To find the biaxial strain in the (11-20) plane that brings the band gap of ZnO (wurtzite) to 0.666 eV within 0.005 eV, runs with PBEsol in Quantum ESPRESSO are made at several settings. Runs could be performed at -1, 0, +1 and +2 % and at no other settings.

The search begins at 0 %, which gives 0.720 eV. A second run at +2 % is needed, because the value is too high and one run does not reveal which way to move. It gives 0.613 eV. A straight line through the last two runs reaches the target at about +1.0 %. The nearest available setting is +1 %, which gives 0.668 eV. That result is within the tolerance, and no further runs were needed.

For reference, the following table gathers every run described above in the sequence in which it was made.

```
strain (%)	band gap (eV)
0	0.720
2	0.613
1	0.668
```